The question is at which biaxial strain in the (001) plane the volume per atom of In2AsP (P-4m2) reaches 28.11 Å³, within 0.01 Å³. We answer it with CHGNet 0.3.0 calculations in the chgnet package. For this question, the choice is limited to -0.5, 0, +0.5 and +1 %, since those are the only settings at which runs are possible.

A first calculation at 0 % returns 28.02 Å³. At this point the result is too low. It is known that stretching a crystal usually gives it more volume. Following that, the next run uses +0.5 %, and the value there is 28.11 Å³. That meets the target within the tolerance, which ends the search after two runs.